Locating the biaxial strain in the (0001) plane at which TaNbN2 (P-6m2) reaches a target mean nearest-neighbour distance

At which biaxial strain in the (0001) plane does the mean nearest-neighbour distance of TaNbN2 (P-6m2) reach 2.204 Å, within 0.002 Å? This is answered with PBE calculations in VASP. The available settings are limited to -3.6, -2.4, -1.2 and 0 %.

The search begins at 0 %, with a result of 2.236 Å. Stretching a crystal usually moves its atoms apart. With the value too high, the next run uses -1.2 % and gives 2.225 Å. From a straight line through the two latest results, the target is expected near -3.5 %. At -3.6 %, the nearest setting available, the result is 2.204 Å. The target was 2.204 Å. This result is within tolerance, and the search stops here.

The table gives every run in chronological order.

| strain (%) | mean nearest-neighbour distance (Å) |
|---|---|
| 0 | 2.236 |
| -1.2 | 2.225 |
| -3.6 | 2.204 |